The question here is which strain along [0001] under uniaxial stress brings the density of GaCuO2 (R-3m) to 6.17 g/cm³ within 0.01 g/cm³, and we address it with PBEsol in VASP. Runs were possible at 0, +1.2, +2.4 and +3.6 % and at no other settings, which limits the question to these points.

The search opens with a run at 0 %, which gives 6.27 g/cm³.

The value so far was too high. Because stretching a crystal usually lowers its density, the next run used +1.2 %, which gave 6.24 g/cm³.

The straight line through the two latest points crosses the target at about +4.0 %, and the nearest available setting, +3.6 %, yields 6.17 g/cm³.

The value is therefore acceptable, and the search concludes after three runs in total.